Screening crystals of two elements for a chosen transverse speed of sound

Goal: among 11 crystals of two elements, find one whose transverse speed of sound is 1.82 km/s within 0.06 km/s. Calculations use PET-OMAD-S in UPET 0.3.1, one crystal at a time. The table lists the known mean atomic mass of every candidate.

| candidate | structure | mean atomic mass (u) |
|---|---|---|
| Li7Sn2 | Cmmm | 32 |
| ZnSe | rock salt | 72 |
| Rb2S | antifluorite | 68 |
| CaCu5 | P6/mmm | 60 |
| NaLi5 | P-62m | 10 |
| MgTe | zinc blende | 76 |
| Cu2Au | cubic Laves | 108 |
| V2B | CdI2 type | 38 |
| YMg | CsCl type | 57 |
| Si3Ge | P-4m2 | 39 |
| Ba3Si2 | P4_32_12 | 94 |

Among crystals of two elements, mean atomic mass and transverse speed of sound mostly move in opposite directions: a higher mean atomic mass tends to mean a lower transverse speed of sound. This guides our choice.

The search begins with V2B. The result is 3.14 km/s. Too high. Next is Ba3Si2, whose mean atomic mass is higher, at 94 u. The result is 1.84 km/s. That matches 1.82 km/s. The search ends after two runs.